**Finding the share of Si replaced by Ge that gives Si3N4 (Fd-3m) a chosen density**

We seek the share of Si replaced by Ge at which Si3N4 (Fd-3m) has a density of 5.69 g/cm³, to within 0.10 g/cm³. The answer comes from MACE-MPA-0 calculations run in MACE. Calculations are available only at 0, 16.7, 66.7, 83.3 and 100 %.

The initial run is made at 16.7 % and gives 4.41 g/cm³. This value is too low. One run does not show which way to move, so a second run is made at 66.7 %. It gives 5.71 g/cm³. With this value the target is reached within the tolerance. The search is complete.